## A crystal with the wanted band gap among crystals of two elements

Question: which of 13 crystals of two elements reaches a band gap of 1.07 eV, to within 0.20 eV? Candidates are run one after another with PBE in Quantum ESPRESSO 7.5. The crystal structures were relaxed with rev-vdW-DF2 before these calculations.

The table below gives the known mean atomic mass of each candidate.

| candidate | mean atomic mass (u) |
|---|---|
| BN (P6_3/mmc) | 12.41 |
| BN (P-6m2) | 12.41 |
| SiC (P6_3mc) | 20.05 |
| SiC (P-6m2) | 20.05 |
| PbO (P4/nmm) | 111.60 |
| SiC (WC type) | 20.05 |
| BN (R3m) | 12.41 |
| SnS (P6_3mc) | 75.38 |
| SiC (zinc blende) | 20.05 |
| WS2 (P6_3/mmc) | 82.65 |
| SnS (Pnma) | 75.38 |
| FeI2 (CdI2 type) | 103.21 |
| GeF2 (rutile) | 36.88 |

Earlier results for crystals of two elements show that those with a higher mean atomic mass mostly have a smaller band gap. This helps decide which candidate to try next.

The first candidate is SiC (zinc blende), with a band gap of 1.37 eV. The result is above the target, so the next candidate should have a higher mean atomic mass. GeF2, with 36.88 u, comes out at 2.93 eV. That went the wrong way: GeF2 is further from the target, which shows that the mean atomic mass doesn't decide everything. We carry on. Since that is too high, we pick WS2, whose mean atomic mass is higher at 82.65 u. Its result is 1.00 eV. This crystal is the one we were after, and the search ends.